The question is which of 9 crystals that contain vanadium has a maximum atomic spin moment of 1.854 μB, within 0.050 μB. We calculate the maximum atomic spin moment with SCAN in VASP, one candidate at a time. Each candidate's mean nearest-neighbour distance is already known from earlier calculations, and the table shows them.

\begin{tabular}{lr}
\hline
candidate & mean nearest-neighbour distance (Å) \\
\hline
V2CoNiSi2 (R3m) & 2.322 \\
Ti3VN4 (Pm-3m) & 2.113 \\
V2NiIrSi2 (R3m) & 2.366 \\
VPt3 (Cu3Au type) & 2.726 \\
NbVO4 (P-4m2) & 1.972 \\
TiVP2 (Imm2) & 2.416 \\
Pr2V2O7 (Fd-3m) & 2.029 \\
VPd3 (Cu3Au type) & 2.726 \\
VFe2Si (Heusler) & 2.412 \\
\hline
\end{tabular}

Earlier results for crystals that contain vanadium show that those with a larger mean nearest-neighbour distance mostly have a smaller maximum atomic spin moment. That gives us a way to choose the next candidate.

Let's begin with VPt3. Its maximum atomic spin moment is 1.653 μB. The value is below the target, so we move to TiVP2, with its smaller mean nearest-neighbour distance of 2.416 Å. It gives 0.626 μB. The rule of thumb doesn't hold for TiVP2: the result got further from the target, so other things matter besides the mean nearest-neighbour distance. We're under the target, so the next candidate should have a smaller mean nearest-neighbour distance. NbVO4 has 1.972 Å, and it comes out at 1.844 μB. That is within the tolerance, so this crystal is the one we were looking for, found after three runs.